## Search among crystals that contain barium for a set formation energy

There are 13 crystals that contain barium. We need one with a formation energy of -2.7119 eV/atom within 0.0900 eV/atom. Each candidate is run separately with PBEsol in VASP.

The candidates and their mean nearest-neighbour distance, as found in earlier calculations, are as follows.

```
candidate            mean nearest-neighbour distance (Å)
Ba2IrBiO6 (Fm-3m)                                   2.20
BaLi2Ga2 (I4/mmm)                                   2.75
BaSrSb4O12 (P2/m)                                   2.07
BaCrTeS (Pmm2)                                      2.66
BaSrZrHfO6 (P4/mmm)                                 2.23
Ba3HfSnO7 (I4mm)                                    2.24
BaMgS2 (R-3m)                                       2.81
BaPdO2 (P4/mmm)                                     2.22
BaZrAl2O6 (P2_1/m)                                  1.87
BaNb2PbO6 (P4mm)                                    2.18
Ba2PbAs2 (Cmc2_1)                                   2.99
BaSrWMoO8 (I-4)                                     1.93
BaSnF6 (R-3m)                                       2.08
```

The choice follows a trend seen in earlier results. For crystals that contain barium, those with a larger mean nearest-neighbour distance mostly have a higher formation energy.

1. We start with Ba2IrBiO6. Result: -1.8199 eV/atom.
2. The result is above target. We move to a smaller mean nearest-neighbour distance and pick BaZrAl2O6 (1.87 Å). Result: -2.9386 eV/atom.
3. The last two results, on a straight line, point to a mean nearest-neighbour distance of about 1.94 Å. BaSrWMoO8 (1.93 Å) is nearest and gives -2.6655 eV/atom.

That matches the target of -2.7119 eV/atom. This is the crystal sought.